There are 9 crystals that contain oxygen. We need one with a band gap of 2.377 eV within 0.100 eV. Each candidate is run separately with LDA in ABINIT. Geometry relaxation was done with a different method, r2SCAN, before these calculations. For every candidate, the mean atomic mass is known in advance. It is given below.

| candidate | structure | mean atomic mass (u) |
|---|---|---|
| HfTiO4 | I4_1md | 48.39 |
| NaCNO | R3m | 16.25 |
| HfSO | P2_13 | 75.52 |
| HfGe2SnO8 | P2 | 47.54 |
| HfSnO4 | P-4m2 | 60.20 |
| PbO | rock salt | 111.60 |
| ZrO2 | P4_2/nmc | 41.07 |
| Ba2ScTaO6 | P4/mmm | 59.66 |
| HfGeO4 | P-4m2 | 52.52 |

For crystals that contain oxygen, earlier results show a trend: those with a higher mean atomic mass mostly have a smaller band gap. The search uses this.

First candidate: PbO. Its band gap is 0.000 eV. Too low. We choose HfSnO4, with a lower mean atomic mass of 60.20 u. It gives 1.896 eV. Linear estimate from the last two results: mean atomic mass near 47.16 u. Closest remaining candidate: HfGe2SnO8, at 47.54 u. Result: 2.308 eV. This is the crystal in question, and the search is done.